# Finding the pressure that gives MnCdTe2 (R3m) the volume per atom we want

We want to find the pressure at which MnCdTe2 (R3m) has a volume per atom of 33.709 Å³, give or take 0.080 Å³. To get there, we run PET-OMat-S in UPET. We can only run it at 0, 0.5, 1 and 2 GPa, so those are the settings to pick from.

We start at 0 GPa and get 34.111 Å³. We know that pressure lowers the volume per atom. With the current value too high, the sensible next step is 1 GPa, and that gives 33.228 Å³.

If you draw a straight line through the last two points, it reaches the target near 0.46 GPa. So we go to 0.5 GPa, the closest available, and get 33.656 Å³. That lands inside the tolerance around the target of 33.709 Å³, so we stop.